This section asks what strain along [001] under uniaxial stress brings the mean nearest-neighbour distance of Ba2HfPbO6 (P4/mmm) to 2.2535 Å. A tolerance of 0.0010 Å applies, and the calculations use PET-OMAD-S+D3(BJ) in UPET. No settings other than -2.4, -1.2, 0, +1.2 and +2.4 % can be run.

The search begins at 0 %, which yields 2.2452 Å.

So far the value is too low. The relevant fact is that stretching a crystal usually moves its atoms apart. Accordingly, +2.4 % is tried next. Its result is 2.2539 Å. This result is within the tolerance. No further run is needed.